The share of Ni replaced by Pt at which MnFeNi5Pd (Amm2) reaches the wanted net spin moment per atom

For MnFeNi5Pd (Amm2), we want a net spin moment per atom of 1.202 μB (within 0.007 μB) and ask which share of Ni replaced by Pt gives it. Calculations with PBE in VASP were used to find out. Only the settings 0, 40, 60, 80 and 100 % were possible for the runs.

At 80 %, the result is 1.171 μB. That falls short of the target. To find out which direction helps, we made a second run at 100 % and got 1.086 μB. The direction was wrong. On the other side, at 60 %, the result is 1.201 μB. That lies within the tolerance of the target, so no more runs are needed.